**Adjusting biaxial strain in the (100) plane to obtain a given density for W2Si3Ge (Amm2)**

Calculations with PBE, run in CP2K, are used to locate the biaxial strain in the (100) plane at which the density of W2Si3Ge (Amm2) comes to 10.877 g/cm³, with a tolerance of 0.050 g/cm³. Calculations are available at -3, -1.5, 0, +1.5 and +3 % and at no other settings.

At 0 %, the starting point, the result is 10.310 g/cm³. So far the result is too low. It is known that stretching a crystal usually lowers its density, and this points the search toward -3 %. The value there is 10.843 g/cm³. The target of 10.877 g/cm³ is thereby met within the tolerance, after two runs in all.